Goal: an ionisation energy of 5.91 eV, with a tolerance of 0.05 eV. Candidates: 9 films that contain selenium. Method: PBEsol in GPAW with local orbitals, one crystal per run. Geometries were taken from r2SCAN relaxations done before these calculations.

The band gap of every candidate is known from earlier calculations and listed below.

| candidate | crystal structure | film | band gap (eV) |
|---|---|---|---|
| ZnHgTeSe(11-20) | P3m1 | 4.3 Å | 2.12 |
| ZnCd2Te2Se(010) | Imm2 | 8.8 Å | 1.18 |
| Ge6TeSe5(010) | Cm | 11.9 Å | 0.87 |
| Pb3Se2S(11-20) | P-3m1 | 4.3 Å | 1.55 |
| Zn5Te4Se(010) | Cm | 6.4 Å | 1.71 |
| GeSn2Te2Se(11-20) | P3m1 | 4.3 Å | 0.93 |
| MgHgSe2(11-20) | R3m | 6.4 Å | 1.42 |
| Cd2SeS(100) | Pmn2_1 | 4.2 Å | 2.19 |
| Cd3SeS2(100) | Imm2 | 8.4 Å | 1.57 |

In earlier results on films that contain selenium, band gaps and ionisation energies mostly rise together: a larger band gap, a higher ionisation energy. That guides the choice. Ge6TeSe5(010) comes first, with an ionisation energy of 4.92 eV. To bring the value up, the next candidate has a larger band gap: Zn5Te4Se(010) (1.71 eV). It returns 5.33 eV. The last result is below the target, so the search moves to a larger band gap. Cd2SeS(100), with 2.19 eV, gives 5.90 eV. With this result, the crystal sought is identified.